**Density across crystals that contain germanium: a search for a target value**

Which of 15 crystals that contain germanium has a density of 3.38 g/cm³, within 0.40 g/cm³? We calculate the density candidate by candidate with MACE-MPA-0 in MACE 0.3.16.

The mean atomic mass is already known for every candidate. The table lists it:

```
candidate      structure  mean atomic mass (u)
NbCo6Si3Ge3         P6mm                    58
NiRuSiGe              Pm                    65
GeSeS         I2_12_12_1                    61
Sc2GeSnO6             R3                    38
LuScSiGeO7            P1                    39
Hf2TiGeO8             P2                    50
Pd2PtIrGe2        P4/nmm                   124
SiGeSnN4              Pm                    39
InGe2N          P6_3/mmc                    69
ZrPdSi2Ge2            C2                    67
Pd2Pt2SiGe         P-6m2                   117
SiGe3              P-6m2                    61
Ge4Bi3SbTe10          Pm                   129
HfTiGe2O6           I4mm                    47
Mg4SiGeO8            I-4                    23
```

Earlier results for crystals that contain germanium show that those with a higher mean atomic mass mostly have a higher density. This guides the choice of the next candidate.

The first candidate is NiRuSiGe, and its density comes out as 7.90 g/cm³.

To lower the result, we pick Mg4SiGeO8, whose mean atomic mass is lower at 23 u. The calculation gives 3.18 g/cm³.

The value meets the target of 3.38 g/cm³ within the tolerance, so this crystal is the one we want.